### Determination of the pressure at which Ta3NbCN3 (Cm) attains a prescribed lattice parameter c

At which pressure does the lattice parameter c of Ta3NbCN3 (Cm) come to 5.45 Å, within 0.01 Å? Calculations with r2SCAN, carried out in VASP, are used to answer this. Calculations can be carried out only at the following settings: 0, 3, 6 and 12 GPa.

Starting at 0 GPa, the calculation gives 5.52 Å. With the value too high, the choice of the next setting follows from physics: pressure usually shortens the lattice parameters. The run at 3 GPa gives 5.50 Å. Drawing a straight line through the last two points puts the target near 10.5 GPa. The next run is therefore made at 12 GPa, the nearest available setting, and gives 5.42 Å. Taking the last two runs and assuming a straight line, the target is expected near 8.6 GPa. The nearest possible setting is 6 GPa, and it gives 5.47 Å. The search ends without a setting that reaches 5.45 Å within the tolerance. Between the neighbouring settings 6 GPa and 12 GPa the target is crossed, but neither result is close enough. Of the two, 6 GPa comes closest with 5.47 Å. Interpolating linearly gives about 8.4 GPa.